Among 10 crystals of space group C2, the target is a minimum direct gap of 3.818 eV to within 0.100 eV. Calculations use LDA in GPAW and treat one candidate at a time. Lattice parameters and atomic positions were fixed at the values from an r2SCAN relaxation.

The following table gives the known mean atomic mass of every candidate.

| candidate | mean atomic mass (u) |
|---|---|
| CaAlInTe2S2 | 71.60 |
| Li2TaNbO6 | 38.37 |
| Si3Ge2SnN8 | 32.88 |
| Ga3AsP2O12 | 29.89 |
| Sc2In2As3F3 | 60.13 |
| Sc2In2P3F3 | 46.95 |
| ZnAlInTe2S2 | 75.21 |
| Ga5As2P3 | 59.14 |
| AlInCdTe2S2 | 81.93 |
| Sc2In2N3F3 | 41.86 |

The search draws on a trend seen earlier for crystals of space group C2: a higher mean atomic mass mostly comes with a smaller minimum direct gap.

We start with Ga5As2P3: 1.127 eV.

That is too low, so a crystal with a lower mean atomic mass comes next: Ga3AsP2O12, with a mean atomic mass of 29.89 u. It gives 3.885 eV.

With this result the crystal in question is found, after two runs.